Using PBE in CP2K, I searched for the share of Hf replaced by Zr that brings the formation energy of Hf4CN3 (Cmmm) to -1.623 eV/atom, within 0.005 eV/atom. Runs can be done at 0, 25, 50, 75 and 100 % and at no other setting.

I began with a run at 0 % and got -1.721 eV/atom. My first run used a setting at one end of the available range, and its value was already too low. That left only the settings on one side, so I ran 50 % next, which gave -1.674 eV/atom. The value moved the right way, not far enough. At 75 %, further on, I got -1.653 eV/atom. The last step went the right way but not far enough, so I went on to 100 %. It gave -1.625 eV/atom. Since this lies within the tolerance, no further runs were needed. The search took four runs in total.